For PbS (rock salt), which share of S replaced by Te gives a lattice parameter a of 6.048 Å? A result within 0.030 Å counts. We find out with PBEsol in CP2K 2026.2. Keep the available settings in mind. They are 0, 25, 50, 75 and 100 %, and nothing in between.

At 75 %, the first run gives 6.422 Å.

The result is too high. To see which way to go, we need a second run. At 50 % we get 6.298 Å.

The value moved toward the target, but not all the way. The next setting is 25 %, further on. There we get 6.155 Å.

Draw a straight line through the last two results. It hits the target near 6 %. We run at 0 %, the closest setting we have, and get 5.989 Å.

Here the search ends without a match. Between the neighbouring settings 0 % and 25 %, the results bracket 6.048 Å. Neither is close enough. The closer one is 0 %, at 5.989 Å. A straight-line estimate puts the target at roughly 9 %.